## Adjusting the strain along [001] under uniaxial stress to reach a required electronic permittivity of PbTiO3 (P4mm)

The question is at which strain along [001] under uniaxial stress the electronic permittivity of PbTiO3 (P4mm) reaches 6.210, within 0.006. This is answered by calculations with PBEsol in Quantum ESPRESSO 7.5. Geometries were taken from a previous relaxation with PBE. Only a fixed set of settings can be used for the runs, namely -2.25, -1.5, -0.75 and 0 %.

The first run, at −1.5 %, gives 6.292.

Too high a value is obtained. To find the direction, a further run was made at 0 %, with a result of 6.213. With this, the tolerance is satisfied and the search was stopped.